**Selecting among films with (10-10) faces by surface energy**

A surface energy of 2.48 J/m², to within 0.09 J/m², is sought among 12 films with (10-10) faces. Each candidate in turn is calculated with PET-MAD-S 1.6 in UPET.

For each candidate, the mean nearest-neighbour distance is already known from previous calculations and is tabulated below.

| candidate | crystal structure | film | mean nearest-neighbour distance (Å) |
|---|---|---|---|
| Mg(10-10) | hcp | 22.0 Å | 3.150 |
| Ti2NbAl3(10-10) | P-3m1 | 11.7 Å | 2.652 |
| ScAl2GaO6(10-10) | P-3m1 | 10.9 Å | 1.871 |
| Pd2Si(10-10) | P-62m | 5.6 Å | 2.390 |
| AlW2N(10-10) | P6_3/mmc | 9.8 Å | 2.227 |
| NiSb(10-10) | NiAs type | 10.2 Å | 2.531 |
| Ga6Sb3AsP2(10-10) | P31m | 6.2 Å | 2.422 |
| Al5InN6(10-10) | P31m | 4.8 Å | 1.835 |
| HgS(10-10) | wurtzite | 7.4 Å | 2.481 |
| VMoN2(10-10) | P-3m1 | 4.8 Å | 2.006 |
| ZrTaB2(10-10) | R-3m | 3.9 Å | 2.145 |
| YIn2N3(10-10) | P-3m1 | 5.9 Å | 2.154 |

In earlier results for films with (10-10) faces, a lower surface energy was mostly found where the mean nearest-neighbour distance was larger. This relation, limited to films with (10-10) faces, is used to select candidates. For Pd2Si(10-10), the first candidate, the surface energy comes out at 1.65 J/m². Too low, so the search moves to a smaller mean nearest-neighbour distance. VMoN2(10-10), at 2.006 Å, yields 2.11 J/m². The value is too low. A crystal with a smaller mean nearest-neighbour distance is taken next, ScAl2GaO6(10-10) (1.871 Å), and gives 1.35 J/m². This goes against the rule of thumb: ScAl2GaO6(10-10) lies further from the target, showing that mean nearest-neighbour distance is not the whole story. The search goes on. Since the result falls short of the target, Al5InN6(10-10) is chosen next for its smaller mean nearest-neighbour distance of 1.835 Å. Its value is 2.44 J/m². The search therefore ends here, after four runs, with this crystal as the answer.